### A crystal of specified surface energy from films that contain gold

The 11 films that contain gold are searched for a surface energy of 1.492 J/m², within 0.010 J/m², by calculating one candidate at a time with EAM in LAMMPS 22 Jul 2025. The mean nearest-neighbour distance of each candidate is known from earlier calculations:

| candidate | crystal structure | film | mean nearest-neighbour distance (Å) |
|---|---|---|---|
| TiAu3(100) | I4/mmm | 8.5 Å | 2.83 |
| CuAu2(0001) | P-3m1 | 13.2 Å | 2.68 |
| Cu3Au2(001) | C2/m | 16.7 Å | 2.57 |
| Cu3Au(111) | Cu3Au type | 6.4 Å | 2.57 |
| Au4Pd(001) | C2/m | 18.0 Å | 2.79 |
| AuPd(11-20) | WC type | 5.6 Å | 2.67 |
| Au8Pt(001) | I4/mmm | 8.1 Å | 2.75 |
| AuPd3(111) | Cu3Au type | 9.1 Å | 2.73 |
| Ag8Au(100) | I4/mmm | 4.3 Å | 2.78 |
| CuAu(010) | C2/m | 5.5 Å | 2.58 |
| AgAu6(001) | C2/m | 12.7 Å | 2.78 |

Among films that contain gold, those with a larger mean nearest-neighbour distance have mostly had a lower surface energy in earlier results, and the choice of candidates follows this.

The first candidate is CuAu2(0001), with a surface energy of 1.010 J/m².

This is too low, so a crystal with a smaller mean nearest-neighbour distance comes next: Cu3Au2(001), with 2.57 Å. It gives 1.495 J/m².

This crystal meets the target 1.492 J/m² within the tolerance and ends the search after two runs.